## Finding the biaxial strain in its plane that gives WMo2S6 (single layer) a target band gap

Our aim is a band gap of 1.33 eV for WMo2S6 (single layer), within 0.04 eV. The setting to vary is the biaxial strain in its plane, and each run is a PBE calculation in CP2K. Runs can be done at 0, +1.2, +2.4 and +3.6 %, but not at any setting in between or beyond.

A first calculation at 0 % yields 1.59 eV. Starting at one end of the range gave a value above what we want. From here the search can only go one way, so we try +1.2 %. The result is 1.32 eV.

This result is close enough, so no further runs are needed. If we interpolate between the runs, the value of exactly 1.33 eV falls at about +1.16 %.